## Biaxial strain in its plane required for a target minimum direct gap of Bi2Te2S (single layer)

The biaxial strain in its plane is sought at which Bi2Te2S (single layer) has a minimum direct gap of 1.16 eV within 0.01 eV. Each run is a PBE calculation in FLEUR. The choice of setting is restricted to 0, +1, +2 and +4 %.

At 0 %, the first result is 1.22 eV.

Since the first run, at an extreme setting, came out too high, only the settings on one side remain. Setting +1 % follows and gives 1.16 eV.

This meets the target within the tolerance, and no further runs are needed.